### Finding a target density among crystals of two elements

Using MEAM in LAMMPS, we calculate the density of 10 crystals of two elements one at a time until one reaches 8.548 g/cm³, within 0.100 g/cm³.

For each candidate, the table gives the known mean atomic mass.

```
candidate	structure	mean atomic mass (u)
Fe2Ni	I4/mmm	56.8
Co5Pd3	Pm	76.7
Pd4Mo	I4/m	104.3
V3Pt	Pm-3n	87.0
Ni5Pd3	I4/mmm	76.6
Mg3Al	P6_3/mmc	25.0
Cu6Pt	C2/m	82.3
Fe7Co	Im-3m	56.2
Cu4Pt	R-3m	89.9
Co3Ni2	C2/m	58.8
```

For crystals of two elements, earlier results link a higher mean atomic mass to a higher density in most cases. We let this steer the search. We start with V3Pt, whose density comes out at 10.311 g/cm³. Too high. A lower mean atomic mass should help, so we try Ni5Pd3 (76.6 u) and get 10.050 g/cm³. The value is too high. Next comes Co3Ni2, whose mean atomic mass of 58.8 u is lower, and it gives 8.852 g/cm³. A straight line through the last two results puts the target at a mean atomic mass of about 54.3 u. Of the candidates left, Fe7Co comes nearest (56.2 u), and it gives 8.009 g/cm³. The value is too low. Next comes Fe2Ni, whose mean atomic mass of 56.8 u is higher, and it gives 8.121 g/cm³. The five runs do not produce a match. We expect the wanted crystal to have a mean atomic mass between 56.8 u and 58.8 u, based on the results so far and the guiding rule, yet no untried candidate falls between these values. The closest result remains 8.852 g/cm³, for Co3Ni2.